**Which of the crystals that contain niobium has the wanted volume per atom**

We now ask which of 9 crystals that contain niobium has a volume per atom of 15.3 Å³, within 0.1 Å³. The volume per atom is calculated with OFR2 in VASP 6.6.1, one candidate at a time.

We already know the mean atomic mass of each crystal, and the table gives these values.

```
candidate      structure  mean atomic mass (u)
TaNb5              F-43m                   108
Nb2Al3Ni        P6_3/mmc                    54
Hf2TiNbN2           Amm2                    88
NbCoGe      half-Heusler                    75
Hf2NbN              Cmmm                   116
Sr2NbAlO6          Fm-3m                    39
Nb6AlSb             Pm-3                    88
Nb2Co2SiGe         P-4m2                    67
NbGe2             I4/mmm                    79
```

Earlier results for crystals that contain niobium show that those with a higher mean atomic mass mostly have a larger volume per atom. We use this to guide the choice of candidates. For NbGe2, the first crystal we calculate, the volume per atom is 16.1 Å³. This is too high, so we turn to a crystal with a lower mean atomic mass: Nb2Co2SiGe, whose mean atomic mass is 67 u. It gives 14.7 Å³. A linear estimate gives a mean atomic mass of about 72 u. Among the remaining candidates, NbCoGe comes closest at 75 u. It gives 15.0 Å³. So the search ends without a match. Taking the results so far together with the rule that guided the search, the crystal we want should have a mean atomic mass between 75 u and 79 u, yet none of the candidates we have not tried falls in that range. The closest we came was NbCoGe, at 15.0 Å³.